The task: among 10 crystals that contain titanium, find one with a volume per atom of 11.96 Å³, within 0.20 Å³. Each candidate takes a PBEsol calculation in the unnamed plane-wave code, run one after another. This table lists the known mean atomic mass of each candidate.

| candidate | mean atomic mass (u) |
|---|---|
| TiO2 (P4_2/mnm) | 27 |
| Ti2GeC (P6_3/mmc) | 45 |
| TiOs (CsCl type) | 119 |
| TiRh (P4/mmm) | 75 |
| Ti7Mo (R-3m) | 54 |
| TiS (P-6m2) | 40 |
| Ti2O3 (P2_1/m) | 29 |
| Ti3Si (P6_3/mmc) | 43 |
| TiO2 (Pbcn) | 27 |
| PbTiO3 (P4mm) | 61 |

Earlier results show a rule for crystals that contain titanium: if the mean atomic mass is higher, the volume per atom is mostly larger too. The choice follows this rule.

1. The calculation for TiO2 (Pbcn), the first candidate, gives 10.14 Å³.
2. That is too low, so the next crystal should have a higher mean atomic mass: Ti7Mo, with 54 u. It gives 16.34 Å³.
3. The last two results give a linear estimate of about 35 u for the mean atomic mass. Of the remaining crystals, TiS, at 40 u, is nearest, and it gives 14.31 Å³.
4. This lies above the target. A crystal with a lower mean atomic mass comes next, namely Ti2O3 (29 u), and the result is 10.71 Å³.

After four runs, we stop. The results and the search rule point to a mean atomic mass between 29 u and 40 u for the wanted crystal. No candidate left untried has a value there. The nearest we found was 10.71 Å³, for Ti2O3.